Among 8 crystals of 5 elements, a crystal with a shear modulus of 89.31 GPa (tolerance 0.60 GPa) is sought. Candidates are calculated one after the other with rigid-ion Morse using LAMMPS 22 Jul 2025. Values of the mean nearest-neighbour distance are available for all candidates from earlier calculations. They are set out in the following table.

```
candidate               mean nearest-neighbour distance (Å)
ZrSiGeSnO8 (I-4)                                       1.76
Ba4ZrTiSn2O12 (I4/mmm)                                 2.20
BaSrZrTiO6 (P4_2/mmc)                                  2.16
BaSrCa2Ti4O12 (I4/mmm)                                 2.10
BaSrZrSnO6 (P4mm)                                      2.23
SrCaTiSnO6 (P4mm)                                      2.11
Mg4Ti2SiGeO12 (R3)                                     1.88
Mg2Zn2SiSnO8 (Imm2)                                    1.84
```

Among crystals of 5 elements, those with a larger mean nearest-neighbour distance have mostly been found to have a higher shear modulus as well. The choice is guided accordingly.

Starting with ZrSiGeSnO8, the result is 87.80 GPa.

The value falls short of the target. Next, Mg2Zn2SiSnO8 is chosen for its larger mean nearest-neighbour distance (1.84 Å), and 52.42 GPa is obtained.

For Mg2Zn2SiSnO8, the rule of thumb fails, as the result departs from the target. Other factors besides the mean nearest-neighbour distance must play a part, and the search proceeds. Since the result is too low, a larger mean nearest-neighbour distance is required. The candidate BaSrZrSnO6 (2.23 Å) gives 97.41 GPa.

By a straight line through the last two points, the target lies near a mean nearest-neighbour distance of 2.16 Å. BaSrZrTiO6, with 2.16 Å, comes closest and gives 89.13 GPa.

This crystal is accordingly taken as the one that was looked for, and no further crystals are examined.